This example shows how to search for the strain along [111] under uniaxial stress that brings the uniaxial stress of MnFe2Si (Heusler) to 10.31 GPa, within 1.00 GPa. Each run is a PBEsol calculation in Quantum ESPRESSO 7.5. You cannot pick any setting you like, though. A run can be carried out at -2.4, -1.2, +1.2 and +2.4 % only.

We begin at -2.4 %, which gives -11.96 GPa. At the moment the value is too low. It helps to recall that more stretching needs more tensile stress. Following this, we choose +1.2 %, and the result is 5.08 GPa. The last two runs define a straight line, which crosses the target near +2.3 %. The closest setting on offer is +2.4 %. It gives 9.72 GPa. This is within the tolerance, so the search ends here.